# Target mean nearest-neighbour distance in crystals of space group Cm that contain antimony: candidate search

12 crystals of space group Cm that contain antimony are candidates. Goal: mean nearest-neighbour distance 3.0733 Å within 0.0100 Å. The mean nearest-neighbour distance of each is computed in turn with PBE in VASP.

The mean atomic mass of each candidate is already known:

| candidate | mean atomic mass (u) |
|---|---|
| AlGa3SbAs2P | 67.34 |
| In3Sb2As | 110.48 |
| B4SbN3 | 25.88 |
| AlGa5Sb5P | 84.61 |
| AlGa4Sb2P3 | 64.23 |
| Al8In2Sb2As3P5 | 53.43 |
| AlGa4Sb5 | 91.47 |
| Ga5InSb3P3 | 76.80 |
| Ba4Zn2Bi3Sb | 142.88 |
| Pd3Rh3Bi5Sb | 149.55 |
| Al2Ga3InSb6 | 92.38 |
| Ga2In2SbP3 | 72.97 |

Earlier results for crystals of space group Cm that contain antimony show that those with a higher mean atomic mass mostly have a larger mean nearest-neighbour distance. This guides the choice of candidates. Al2Ga3InSb6 is calculated first: 2.7031 Å. Below target. Ba4Zn2Bi3Sb, whose mean atomic mass is higher at 142.88 u, gives 3.0798 Å. With a target of 3.0733 Å, this crystal meets the criterion, and no further crystals are needed.